# Target transverse speed of sound: a search through crystals that contain strontium

This search covers 11 crystals that contain strontium. It looks for a transverse speed of sound of 2.8 km/s, within 0.1 km/s. Each run is a PET-OMAD-S calculation in UPET for a single candidate.

The following table gives each candidate with its mean atomic mass, known beforehand.

```
candidate	structure	mean atomic mass (u)
SrPd5	P6/mmm	103.29
Ba2SrAl3Ge3H3	R3	55.34
SrIF	P4/nmm	77.84
NaSrP	P-62m	47.19
Sr2ZnN2	I4/mmm	53.73
BaSrCa2Sn2	Pmn2_1	90.42
Sr3PbTe4	Pm-3m	122.56
Sr2CaV2O7	Amm2	35.77
Sr3Ca3Au2Hg2	Amm2	117.82
Sr4IBr7	Cm	86.39
Sr2Ca	C2/c	71.77
```

Guide for the search: earlier results for crystals that contain strontium. In these, the transverse speed of sound is mostly lower where the mean atomic mass is higher. The first candidate is BaSrCa2Sn2. Its transverse speed of sound comes out as 2.0 km/s. The result falls short. The search moves to a lower mean atomic mass. The candidate is Ba2SrAl3Ge3H3, at 55.34 u. The result is 2.8 km/s. This crystal matches the target of 2.8 km/s. The search is complete after two runs.